ThAl2 (P6/mmm): mean nearest-neighbour distance against thickness of a film with (11-20) faces

Which thickness of a film with (11-20) faces brings the mean nearest-neighbour distance of ThAl2 (P6/mmm) to 2.791 Å? We accept results within 0.001 Å. Each run is done with SevenNet at the SevenNet-l3i5 level. Only the settings 4.4, 6.6, 8.8 and 11 Å are available for runs.

The first run, at 6.6 Å, gives 2.800 Å.

The result lies above the target. A second run at 4.4 Å should show the direction. It gives 2.811 Å.

We moved in the wrong direction. So we switch to the other side and try 8.8 Å. The result is 2.796 Å.

The last step went the right way but not far enough. The next run is further on, at 11 Å. It gives 2.791 Å.

The result falls within the tolerance. The search is done, with four runs in total.